Target minimum direct gap of Al2Ga2InSb5 (Imm2): determination of the pressure

At which pressure does the minimum direct gap of Al2Ga2InSb5 (Imm2) reach 0.58 eV, within 0.01 eV? Calculations with SCAN in VASP 6.6.1 answer this. All calculations use structures relaxed earlier with PBEsol. The accessible settings are limited to 0, 2, 4 and 6 GPa.

The first run, at 4 GPa, gives 0.66 eV.

Since the result is too high and the direction is not yet known, a second run at 2 GPa follows, giving 0.58 eV. The target 0.58 eV is met within the tolerance, which ends the search after two runs.